Goal: a band gap of 0.739 eV, within 0.050 eV, among 11 crystals of space group Cm. The band gap comes from LDA calculations in CP2K, one candidate at a time.

The following table shows the formation energy of the candidates, as obtained in earlier calculations.

| candidate | formation energy (eV/atom) |
|---|---|
| Cd2TeS | −0.50 |
| AlGa2InAsP3 | −0.39 |
| Ga3AlN4 | −1.05 |
| Al8SiGe2C3 | 0.15 |
| Mg2ZnCdTe4 | −0.59 |
| BiSbTe3 | −0.10 |
| Ga3BP3N | −0.28 |
| Zn3Al3SbAs2Se3 | −0.53 |
| Al2GaSb2As | −0.25 |
| Sb2As2Te5Se | −0.03 |
| Si7Ge4C | 0.19 |

Among crystals of space group Cm, the formation energy and the band gap have mostly moved in opposite directions in earlier results: where the formation energy is higher, the band gap is usually smaller. The search uses this as a guide.

The first candidate is BiSbTe3, and its band gap comes out as 0.000 eV. Below target. The next choice is AlGa2InAsP3, with a lower formation energy of −0.39 eV/atom, giving 1.226 eV. A linear estimate from the last two results gives a formation energy of about −0.27 eV/atom. The closest remaining candidate is Ga3BP3N (−0.28 eV/atom). Its result is 0.000 eV. Summary after three runs: the search found no crystal. With 0.739 eV as the target, the search rule and the results in hand place the wanted formation energy between −0.39 eV/atom and −0.28 eV/atom, and no remaining candidate has a value there. The closest result was 1.226 eV, for AlGa2InAsP3.